Screening films that contain boron for a target ionisation energy

This brief records a search among 12 films that contain boron for an ionisation energy of 5.35 eV (tolerance 0.08 eV). Each candidate is calculated in turn with CP2K at the PBE level. The structures used here are those obtained from an earlier relaxation with PBEsol. For each candidate, the band gap has already been calculated. These values are as follows.

```
candidate           crystal structure                    film  band gap (eV)
Ga5B2N7(110)                        –  11 Å, B at the surface           1.32
GaBSO2(010)                      Ima2                  18.0 Å           1.17
InBP2(11-20)                      R3m                   5.4 Å           0.22
GaBSb2(11-20)                     R3m                   8.0 Å           0.36
CuBS2(110)                      I-42d                   7.0 Å           1.44
Sc5Al3B2N10(11-20)                  –   8 Å, B at the surface           0.69
InBAs2(11-20)                    P3m1                   3.8 Å           0.92
ScBS3(100)                      I-4m2                   3.4 Å           1.07
B2PN(11-20)                       R3m                   8.7 Å           0.24
AlGaB2N4(010)                      Cm                   5.7 Å           2.54
BP(110)                   zinc blende                  20.8 Å           0.39
Al2B3N5(100)                       C2                  12.5 Å           3.56
```

Among films that contain boron, a larger band gap has in earlier results mostly gone together with a higher ionisation energy. The search makes use of this tendency.

The search starts with Al2B3N5(100), and the result is 5.69 eV.

Since the value exceeds the target, the next candidate has a smaller band gap. This is CuBS2(110) (1.44 eV), which yields 5.35 eV.

This candidate satisfies the target within the tolerance, which completes the search after two runs.